We seek, among 12 crystals that contain germanium, a crystal whose minimum direct gap equals 4.33 eV to within 0.20 eV. Each candidate is computed in turn with RPBE in Quantum ESPRESSO. Prior to these calculations, the geometries were relaxed using PBE. The table below lists the known mean atomic mass of every candidate.

| candidate | structure | mean atomic mass (u) |
|---|---|---|
| ZrHfGe2O8 | Cm | 45.25 |
| Sc2GeTe2Se2 | Imm2 | 82.24 |
| GeO2 | I-4m2 | 34.88 |
| SiGe | wurtzite | 50.36 |
| SiGeO4 | P2_1/c | 27.45 |
| GePb3Se4 | P4/mmm | 126.26 |
| Hf3GeO8 | P4/mmm | 61.34 |
| SiGeO4 | Cc | 27.45 |
| GePb3S4 | P4/mmm | 102.81 |
| Zr2SiGeO8 | Cmm2 | 34.26 |
| Si3Ge3N8 | R3 | 29.59 |
| Si5GeN8 | Pm | 23.22 |

For crystals that contain germanium, earlier results show that a higher mean atomic mass mostly goes with a smaller minimum direct gap. This trend guides the choice of the next candidate. The calculation for SiGe comes first and returns 0.44 eV. Next is Si5GeN8, whose mean atomic mass of 23.22 u is lower. Its result is 4.19 eV. The result matches the target of 4.33 eV, so this crystal is the one sought.